The task is to find, among 8 crystals of space group P-43m, a crystal whose minimum direct gap is 3.41 eV within 0.06 eV. Each candidate is calculated in turn with WC, using Elk 10.4.9. The structures used here come from an earlier relaxation with PBEsol. The mean atomic mass of each candidate is already known and is listed below.

| candidate | mean atomic mass (u) |
|---|---|
| AlB3N4 | 14.4 |
| NbAg3S4 | 68.1 |
| Zr3TiO8 | 37.5 |
| InB3N4 | 25.4 |
| Li3NbS4 | 30.2 |
| Zr3HfO8 | 48.3 |
| NbCu3S4 | 51.5 |
| AlIn3N4 | 53.4 |

Earlier results hold a useful trend for crystals of space group P-43m. Their minimum direct gaps mostly fall as their mean atomic masses rise, so a higher mean atomic mass points to a smaller minimum direct gap, and this guides the choice.

For the first candidate, AlB3N4, the result is 3.49 eV. Too high, so we move to a higher mean atomic mass. For InB3N4, with 25.4 u, the result is 3.39 eV. This is the crystal sought. It was found after two runs.